Search for the pressure that brings the lattice parameter a of FeReAs (P-62m) to 5.9671 Å, within 0.0030 Å, using MACE-MPA-0 calculations in MACE. Calculations are limited to the settings 0, 2.5, 5, 7.5 and 10 GPa.

At 5 GPa the result is 5.9372 Å. As the value is too low and pressure usually shortens the lattice parameters, the search moves to 0 GPa. This gives 5.9666 Å. This is close enough to 5.9671 Å, so the search ends here, after two runs.